A crystal with a target formation energy among crystals that contain niobium

This section asks which of 10 crystals that contain niobium reaches a formation energy of −0.75 eV/atom, to within 0.02 eV/atom. Candidates are calculated one by one with PBE+D3(BJ) in VASP 6.6.1. For each candidate, the volume per atom is available from earlier calculations. The table that follows gives these values.

```
candidate   structure  volume per atom (Å³)
NbWTe4         Pmn2_1                24.847
NbSbAs2Cl2      P-6m2                21.089
NbAsI            P3m1                22.917
NbReW2Se8        P3m1                20.037
NbPt2Se6         C2/m                21.234
NbVSe4          P-6m2                20.259
Nb4SeS7            Cm                19.061
NbReMo2S8       P-6m2                17.563
NbPI             P3m1                21.848
NbMo3Se5S3         Pm                19.105
```

The choice of candidates rests on earlier results for crystals that contain niobium. In these, the formation energy is mostly higher where the volume per atom is larger. The first candidate, NbReMo2S8, gives −0.88 eV/atom. A result that is too low calls for a larger volume per atom. The candidate Nb4SeS7 has 19.061 Å³. It yields −1.12 eV/atom. The result for Nb4SeS7 runs against the expected trend. Thus the volume per atom is not the only factor. Being below the target, this calls for a candidate with a larger volume per atom. NbPI, at 21.848 Å³, gives −0.37 eV/atom. Line through the last two results: volume per atom ≈ 20.436 Å³. Nearest candidate left is NbVSe4 at 20.259 Å³. It gives −0.76 eV/atom. The target was −0.75 eV/atom, and this result lies within the tolerance. This crystal is therefore the one that was sought.